For TiC (rock salt), the pressure is sought at which the density equals 5.17 g/cm³ within a tolerance of 0.01 g/cm³. The calculations are done with PBEsol in Quantum ESPRESSO. Calculations can be carried out only at the following settings: 0, 4, 8 and 12 GPa.

The first run, at 0 GPa, gives 5.03 g/cm³.

It is known that pressure raises the density. As the value so far is too low, the next setting lies on the side this indicates, and the run at 8 GPa gives 5.17 g/cm³. The target is thus met within the tolerance, and the search concludes after two runs.